Setting the lattice parameter b of Al5GaAs6 (Cm) through the share of Al replaced by Pb

At which share of Al replaced by Pb does the lattice parameter b of Al5GaAs6 (Cm) come to 4.0378 Å, within 0.0030 Å? I answered this with calculations using r2SCAN in VASP. Only 0, 6.67, 10 and 20 % can be used as settings.

The first run, at 10 %, gives 4.0525 Å. The value is too high. Since one run alone does not indicate the direction, I tried 6.67 % next and obtained 4.0377 Å. The run at 6.67 % gives 4.0377 Å, which meets the target of 4.0378 Å.